Our task is to find the biaxial strain in the (001) plane at which CuSbSe2 (Pnma) has a volume per atom of 25.08 Å³, within 0.07 Å³. Calculations with PBE, run in GPAW, will answer it. We can carry out runs at -1.5, 0, +1.5 and +3 % and at no other settings.

The first run, at 0 %, gives 24.57 Å³. So far the value is too low. Physics gives a clear hint here: stretching a crystal usually gives it more volume. Following that hint, we move to +3 % and obtain 25.27 Å³. The last two points, joined by a straight line, reach the target at about +2.2 %. At +1.5 %, the nearest setting, the result is 24.94 Å³. No available setting meets the tolerance. The neighbours +1.5 % and +3 % bracket 25.08 Å³, yet both miss it by too much. The best we can offer is +1.5 %, which gives 24.94 Å³. Interpolating linearly between them puts the target at roughly +2.1 %.